To find the strain along [1-100] under uniaxial stress at which MgSiO3 (R32) has a uniaxial stress of −7.98 GPa (within 0.70 GPa), I ran a series of MACE-MPA-0+D3(BJ) calculations with MACE. We can run the calculation at -2.4, -1.2, +1.2 and +2.4 % and at no other setting.

The first run, at +2.4 %, gives 6.53 GPa. At this point the result is too high. We know that more stretching needs more tensile stress, so the search moves to +1.2 %, and that run gives 3.39 GPa.

Drawing a straight line through the two most recent points puts the target near −3.1 %, so the next run is at −2.4 %, the closest setting available, and it yields −7.76 GPa. The result is within the tolerance, which ends the search after three runs.

Here is the full list of runs, in the same order as I went through them above.

```
strain (%)	uniaxial stress (GPa)
2.4	6.53
1.2	3.39
-2.4	-7.76
```